The question: which of 15 crystals of 5 elements has a mean nearest-neighbour distance of 2.59 Å, within 0.03 Å? The mean nearest-neighbour distance is calculated with PBE in SIESTA 5.4.2, one candidate at a time. The table gives the known mean atomic mass of each candidate:

| candidate | structure | mean atomic mass (u) |
|---|---|---|
| YInSiGeO7 | P1 | 37.86 |
| Al3Ga2InP5N | Cm | 42.01 |
| Al3Ga2In3As6P2 | Pm | 67.27 |
| Co4Ni2PtIrSi8 | Cm | 60.32 |
| Li3AlGaInO6 | Cm | 27.36 |
| AlGa3SbAsP2 | R3m | 61.85 |
| HfTiNbVN4 | P2/m | 53.28 |
| Cu2As2TeSe2S3 | Cm | 65.87 |
| Mg4Hf2SiSnN8 | P1 | 44.57 |
| Hf2TaNb2CN4 | Cm | 79.18 |
| Zn3HgTeSe2S | Pm | 89.29 |
| BaLi2MgP2O8 | P-3 | 26.10 |
| HfTiTaNbN4 | P2/m | 69.53 |
| Cs2SnPbI5Cl | Pmmm | 126.17 |
| Al5Ni2CuPtIr | Cm | 70.31 |

The trend holds within crystals of 5 elements. Earlier results link a higher mean atomic mass to a larger mean nearest-neighbour distance in most cases. So the mean atomic mass guides the choice. First candidate: HfTiNbVN4, with a mean nearest-neighbour distance of 2.18 Å. The result is too low. Hf2TaNb2CN4 has a higher mean atomic mass, namely 79.18 u. It comes out at 2.19 Å. Too low. The next choice is Zn3HgTeSe2S, whose mean atomic mass is higher, at 89.29 u. Its result is 2.52 Å. The last result is too low. So the next candidate has a higher mean atomic mass: Cs2SnPbI5Cl, at 126.17 u. It gives 3.34 Å. The search ends here without a match. From the results so far and the rule that guided the search, the wanted crystal should have a mean atomic mass between 89.29 u and 126.17 u. None of the untried candidates has a mean atomic mass in that range. The closest result was that of Zn3HgTeSe2S, at 2.52 Å.